A target electron affinity among films with (11-20) faces

We have 15 films with (11-20) faces and want the one whose electron affinity is 3.717 eV, give or take 0.060 eV. Using LDA in CP2K 2026.2, we compute the electron affinity candidate by candidate. The crystal structures had been relaxed beforehand, using PBEsol.

We start from known values. Earlier calculations give the following band gaps:

| candidate | crystal structure | film | band gap (eV) |
|---|---|---|---|
| SiGe6C(11-20) | P3m1 | 3.8 Å | 0.47 |
| MgTe(11-20) | wurtzite | 6.8 Å | 2.57 |
| VGaC2(11-20) | R3m | 6.5 Å | 0.41 |
| Ga2AsN(11-20) | R3m | 7.1 Å | 0.50 |
| Ca2SbCl(11-20) | P3m1 | 9.2 Å | 1.17 |
| CuH(11-20) | wurtzite | 7.1 Å | 0.73 |
| In2AsN(11-20) | R3m | 5.8 Å | 0.21 |
| Zn5Te3S2(11-20) | R3m | 8.2 Å | 1.81 |
| Al3InN4(11-20) | P3m1 | 8.0 Å | 1.43 |
| ScGaN2(11-20) | R-3m | 9.3 Å | 1.16 |
| In3AsP2(11-20) | P3m1 | 4.2 Å | 1.63 |
| GaIn2As2P(11-20) | P3m1 | 6.2 Å | 0.36 |
| Zn2Hg3Te4Se(11-20) | R3m | 6.6 Å | 1.21 |
| AlIn2Sb2P(11-20) | P3m1 | 8.7 Å | 0.86 |
| GeSn2Te2Se(11-20) | P3m1 | 8.5 Å | 0.58 |

The choice is guided by earlier results for films with (11-20) faces, in which those with a larger band gap mostly have a smaller electron affinity.

1. Our first calculation, for AlIn2Sb2P(11-20), gives 4.151 eV.
2. Too high, so we move to a larger band gap and try Al3InN4(11-20) (1.43 eV), which gives 4.212 eV.
3. For Al3InN4(11-20), the value went the wrong way despite the rule of thumb. Clearly the band gap does not decide everything, and the search continues. Since the result is above the target, we pick Zn5Te3S2(11-20), with a larger band gap of 1.81 eV. Result: 3.695 eV.

So this is the crystal we wanted, and the search ends here.